We look for the biaxial strain in its plane at which CoCl2 (single layer) has a film height of 2.58 Å, within 0.01 Å, and run PET-OMat-S calculations in UPET 0.3.1 to find it. For this question, the data set offers runs at 0, +1.2, +2.4 and +3.6 % and nowhere else.

The first run, at 0 %, gives 2.66 Å. A value that is too high at the outermost setting leaves only one direction open. The search therefore tries +2.4 % next and obtains 2.57 Å. This lies within the tolerance, so the search stops.